The question is which share of Al replaced by Ga gives AlAgS2 (P3m1) a band gap of 1.923 eV, within 0.050 eV. It is answered by calculations with r2SCAN+D3(BJ), carried out in GPAW. Each structure had first been relaxed with HSE06. Calculations are available only at the following settings: 0, 33.3, 66.7 and 100 %.

The first run, at 0 %, gives 2.292 eV. With the first value too high at an end of the available range, all remaining settings lie on one side of it. Next comes 66.7 %, at which the result is 1.480 eV. A straight line through the last two runs reaches the target at about 30 %. The nearest available setting is 33.3 %, which gives 1.891 eV. As this falls within the tolerance, the search is complete.